The aim is to find the biaxial strain in the (010) plane that gives Nb2Al3CuRu4 (Amm2) a volume per atom of 14.374 Å³, to within 0.030 Å³. Runs with PET-MAD-S 1.6 in UPET 0.3.1 settle the question. Runs are available only at the following settings: -1.6, -0.8, 0, +0.8 and +1.6 %.

The first run, at -0.8 %, gives 14.246 Å³.

So far the result is too low. It is known that stretching a crystal usually gives it more volume, which points the search toward 0 %. That run gives 14.374 Å³.

That is within the tolerance, so the search ends here.